# Finding a wanted surface energy among films with (010) faces

The task is to identify, from 10 films with (010) faces, a crystal whose surface energy equals 0.8 J/m² within 0.1 J/m². I proceed candidate by candidate, calculating the surface energy with PET-OMat-S+D3(BJ) in UPET 0.3.1. From earlier calculations, the mean nearest-neighbour distance of each candidate is already known. I list these values in the following table.

| candidate | crystal structure | film | mean nearest-neighbour distance (Å) |
|---|---|---|---|
| Y2AlGaN4(010) | Cm | 8.7 Å | 1.969 |
| AlGaIn3As5(010) | Cm | 8.4 Å | 2.517 |
| SnSiO4(010) | P2_1/c | 9.1 Å | 1.794 |
| BaSbBr(010) | Fdd2 | 12.8 Å | 3.047 |
| MgZnO2(010) | Cm | 4.9 Å | 1.915 |
| MgSiN2(010) | Pna2_1 | 6.5 Å | 1.777 |
| Cd5HgTe3Se3(010) | Cm | 6.7 Å | 2.673 |
| Si2N2O(010) | Cmc2_1 | 11.1 Å | 1.656 |
| Al3InSb2P2(010) | Cm | 8.4 Å | 2.447 |
| Cd4TeSeS2(010) | Cm | 10.7 Å | 2.569 |

To choose among the candidates, I rely on a trend seen in earlier results for films with (010) faces: where the mean nearest-neighbour distance is larger, the surface energy is mostly lower. For SnSiO4(010), the first candidate, I obtain 1.3 J/m². The result is above the target. Moving to a larger mean nearest-neighbour distance, I took Y2AlGaN4(010), at 1.969 Å, which gives 1.0 J/m². Since the value exceeds the target, the next candidate should have a larger mean nearest-neighbour distance. I chose AlGaIn3As5(010) (2.517 Å) and obtained 0.7 J/m². With this, I have found the crystal sought. The search took three runs.